Using VASP with PBEsol, we calculate the formation energy of 12 crystals that contain germanium one at a time until one comes within 0.08 eV/atom of -2.62 eV/atom. The volume per atom of every candidate is already known from earlier calculations. The table below collects these values.

```
candidate      structure  volume per atom (Å³)
GePb5C2              R3m                  24.8
Ge2BiSb3Te8           Pm                  29.4
Ti3CoPt2Si2Ge       Amm2                  14.2
Ge3SnTe4             R3m                  27.7
CdGe2SnO7             C2                  13.0
ZnFe4GeO8          F-43m                  10.5
Ni2Pt2SiGe3         I4mm                  14.0
W4Si7Ge             Imm2                  13.6
ZrGe3O8               Pm                  13.5
Ni3PtGe4          P4/mmm                  13.4
Mn2CoAuGe2         P-6m2                  13.7
HfSi2GeO8           Cmm2                   9.3
```

For crystals that contain germanium, a larger volume per atom has mostly gone along with a higher formation energy in earlier results. That trend guides which candidate to try.

1. We begin with Mn2CoAuGe2, whose formation energy comes out as 0.04 eV/atom.
2. With the result above the target, we try HfSi2GeO8, whose volume per atom of 9.3 Å³ is smaller. Its result is -2.65 eV/atom.

That makes it the crystal the search was after, and it ends after two runs.